# Search among crystals with the zinc-blende structure for a given lattice parameter a

Which of 12 crystals with the zinc-blende structure has a lattice parameter a within 0.050 Å of 7.179 Å? Candidates are calculated one by one with MACE-MPA-0 in MACE 0.3.16. Each candidate's mean atomic mass is known beforehand and is given in the table below.

| candidate | mean atomic mass (u) |
|---|---|
| GaBi | 139 |
| ZnS | 49 |
| NbSi | 60 |
| LaAs | 107 |
| GaN | 42 |
| BiSb | 165 |
| GeSn | 96 |
| GaAs | 72 |
| CrSb | 87 |
| ScAs | 60 |
| GaP | 50 |
| GaSb | 96 |

The choice is guided by earlier results for crystals with the zinc-blende structure: a larger lattice parameter a is mostly found where the mean atomic mass is higher.

The search starts with ScAs, which gives 6.154 Å.

The value falls short of the target, so the search moves to a higher mean atomic mass. GeSn, at 96 u, gives 6.108 Å.

The result for GeSn moved away from the target, against the rule of thumb, so mean atomic mass alone does not decide the outcome. The search continues. To bring the value up, GaBi is calculated next, with a higher mean atomic mass of 139 u. It yields 6.381 Å.

Below target. Next is BiSb, chosen for its higher mean atomic mass (165 u), with the result 7.175 Å.

This crystal is the one that was looked for, and the search ends here.